This search covers 12 crystals that contain tungsten. The goal is a mean nearest-neighbour distance of 2.7911 Å within 0.0400 Å, and we calculate candidates one at a time using PET-OMat-S in UPET 0.3.1.

We already have the mean atomic mass for all candidates, as listed below.

| candidate | structure | mean atomic mass (u) |
|---|---|---|
| NbW | CsCl type | 138 |
| HfW2GeO10 | Pmm2 | 56 |
| NbW6 | C2/m | 171 |
| WMoN2 | Pmm2 | 77 |
| Co2RhW | P4/mmm | 101 |
| Cu2PtWO6 | R-3 | 60 |
| CrWMoO9 | P2/m | 40 |
| W5MoN6 | P-6m2 | 92 |
| Au5W3 | Im-3m | 192 |
| W2P | I4_1/amd | 133 |
| ZrWSi4 | Amm2 | 65 |
| TaNbWSi6 | P2 | 70 |

Among crystals that contain tungsten, a higher mean atomic mass has mostly gone with a larger mean nearest-neighbour distance in earlier results. We use that to guide the choice.

First up is NbW6, with a mean nearest-neighbour distance of 2.7472 Å. Below the target. Au5W3 has a higher mean atomic mass, 192 u, and gives 2.8144 Å. With that, the crystal we were after is found, after two runs.